Searching crystals that contain indium for a chosen minimum direct gap

The task is to find which of 13 crystals that contain indium has a minimum direct gap of 4.27 eV, to within 0.10 eV. Calculations with G0W0@PBE in VASP give the minimum direct gap of one candidate at a time. A prior relaxation with PBE supplies the crystal structures for these calculations. The table below lists the mean atomic mass of each candidate, which is already known.

| candidate | mean atomic mass (u) |
|---|---|
| Al5InN6 (P31m) | 27.8 |
| YGa2InO6 (Cm) | 43.9 |
| YSc2Al2InN6 (C2) | 36.0 |
| AlInCu2O4 (P-3m1) | 41.6 |
| Al2GaInP4 (P-4m2) | 45.3 |
| InB2N3 (Cm) | 29.7 |
| YAlIn2N4 (P3m1) | 50.2 |
| Sc2InBN4 (P3m1) | 33.9 |
| Y2InN3 (P-3m1) | 55.8 |
| AlIn2SbP2 (I-4m2) | 73.4 |
| In2Ge2O7 (C2/m) | 44.3 |
| InBN2 (P3m1) | 38.4 |
| InS (Pnnm) | 73.4 |

Among crystals that contain indium, a higher mean atomic mass mostly goes with a smaller minimum direct gap, as earlier results show. The search uses this to pick candidates.

For the first candidate, Sc2InBN4, the calculation gives 1.67 eV. To raise the result, the next candidate is Al5InN6, whose mean atomic mass of 27.8 u is lower. It gives 4.21 eV. This matches the target of 4.27 eV, and the search stops after two runs.